### A search among crystals of space group R-3m for a given mean nearest-neighbour distance

This search covers 12 crystals of space group R-3m. We seek a mean nearest-neighbour distance of 3.1111 Å within 0.0300 Å. Each candidate is calculated in turn with rev-vdW-DF2 in VASP 6.6.1.

The mean atomic mass is known for every candidate. It is listed below.

| candidate | mean atomic mass (u) |
|---|---|
| CdBr2 | 90.7 |
| CdSnF4 | 51.2 |
| In2GeTe4 | 116.1 |
| NaMg2As2 | 44.3 |
| Ga2GeTe4 | 103.2 |
| Bi4Te5Se | 155.3 |
| La2GeBr2 | 102.1 |
| Al2GeTe4 | 91.0 |
| Bi3Se4 | 134.7 |
| TiCdCl6 | 46.6 |
| IN2O | 42.7 |
| GaPbTe | 134.8 |

In earlier results for crystals of space group R-3m, a larger mean nearest-neighbour distance mostly comes with a higher mean atomic mass. Candidates are chosen with this in mind.

The first candidate is NaMg2As2. Its mean nearest-neighbour distance comes out at 2.7032 Å. Since this is too low, a crystal with a higher mean atomic mass is taken next: Al2GeTe4, with a mean atomic mass of 91.0 u, which gives 2.7651 Å. Below the target, the search moves to a higher mean atomic mass and takes Bi3Se4 (134.7 u). This gives 2.9298 Å. Since the value is too low, we try Bi4Te5Se. Its mean atomic mass of 155.3 u is higher. The result is 3.1003 Å. This is the crystal sought. In total, four runs were made.